## A target maximum zone-centre phonon frequency without LO shift among crystals that contain tin

Target: a maximum zone-centre phonon frequency without LO shift of 617.9 cm⁻¹, within 30.0 cm⁻¹, among 15 crystals that contain tin. Candidates are computed in turn with CHGNet 0.3.0 in the chgnet package. The table lists the mean nearest-neighbour distance of each candidate, as known from earlier calculations.

| candidate | structure | mean nearest-neighbour distance (Å) |
|---|---|---|
| Sr2MnSnO6 | P-3m1 | 2.11 |
| CoSn | NiAs type | 2.53 |
| Si3Sn | P2_1/m | 2.44 |
| GeSnO4 | Cmmm | 1.95 |
| Si3Sn | P3m1 | 2.43 |
| W2SnO8 | Cmmm | 1.97 |
| SnO2 | rutile | 2.09 |
| SnO2 | P4_2/nmc | 2.06 |
| Au5Sn | R32 | 2.92 |
| CuSnPF | P4/mmm | 2.28 |
| SrCaSn2O6 | P4/mmm | 2.21 |
| BaSnSO2 | P4/mmm | 2.39 |
| NiSnPF | P4/mmm | 2.23 |
| La2CoSnO6 | Fm-3m | 2.18 |
| Ti2MnSnO6 | R3 | 1.98 |

The choice is guided by earlier results for crystals that contain tin: a larger mean nearest-neighbour distance has mostly come with a lower maximum zone-centre phonon frequency without LO shift.

First up is Ti2MnSnO6, at 682.9 cm⁻¹. To come down, the next choice is SnO2 (P4_2/nmc), whose mean nearest-neighbour distance of 2.06 Å is larger. It gives 595.1 cm⁻¹. This is the crystal that was wanted, and the search ends.